This record addresses the following question: which of 17 crystals of two elements has a maximum zone-centre phonon frequency without LO shift of 1193.6 cm⁻¹, within 40.0 cm⁻¹? The maximum zone-centre phonon frequency without LO shift is calculated for one candidate at a time with PBEsol in CP2K 2026.2. The table below lists, for each candidate, the mean nearest-neighbour distance obtained in earlier calculations.

```
candidate     structure  mean nearest-neighbour distance (Å)
SrS           rock salt                               3.0073
AuSb2          fluorite                               2.9625
Li2Au            I4/mcm                               2.6767
TaGe2            I4/mmm                               2.7685
ZrN           rock salt                               2.2782
ScH2           fluorite                               2.0434
LuH2           fluorite                               2.1429
Ba4Sb3            I-43d                               3.5030
Ag2H          CdI2 type                               2.1214
GeC           rock salt                               2.1973
PdTe          NiAs type                               2.8114
TiAl            WC type                               2.8454
Ru2P       antifluorite                               2.3887
TaMo          CsCl type                               2.7741
Cd3P2             P-3m1                               2.6801
PdBi          NiAs type                               2.8489
WAs2               C2/m                               2.5603
```

For crystals of two elements, earlier results indicate that mean nearest-neighbour distance and maximum zone-centre phonon frequency without LO shift mostly move in opposite directions. Candidates with a larger mean nearest-neighbour distance are therefore expected to have a lower maximum zone-centre phonon frequency without LO shift. TiAl is taken first. Its maximum zone-centre phonon frequency without LO shift comes out as 342.1 cm⁻¹. Too low, so the search moves to a smaller mean nearest-neighbour distance. ScH2, with 2.0434 Å, gives 1217.5 cm⁻¹. As the result falls within the tolerance, this crystal is the one the search was for.